The question is at which biaxial strain in the (0001) plane the strain normal to the plane of LaYH6O6 (P-6) reaches 1.80 %, within 0.20 %, and MS2 calculations in VASP are used to find it. We can run the calculation at -2.4, -1.2, +1.2 and +2.4 % and at no other setting.

The search begins at +1.2 %, which gives −0.79 %. Because a crystal that is stretched in a plane usually gets thinner across it, a result that is too low points toward −1.2 %. Running that setting gives 0.91 %. A straight line through the last two runs reaches the target at about −2.5 %. The nearest available setting is −2.4 %, which gives 1.85 %. That is within the tolerance of the target, so the search stops here.